Runs with PBE in VASP are used to find the strain along [010] under uniaxial stress at which ZnAl6SnN8 (Pm) reaches a minimum direct gap of 2.098 eV. A deviation of up to 0.010 eV is accepted. Calculations can be done for -4.5, -3, -1.5 and 0 % and for no other setting.

At 0 %, the first run yields 2.240 eV.

The first run sat at the edge of the available settings. Its value came out too high. All remaining candidates lie on one side, and −3 % is next. It yields 2.093 eV.

This is within the tolerance of the target, 2.098 eV. The search ends here, after two runs.

By interpolation, the value would be exactly 2.098 eV at about −2.90 %.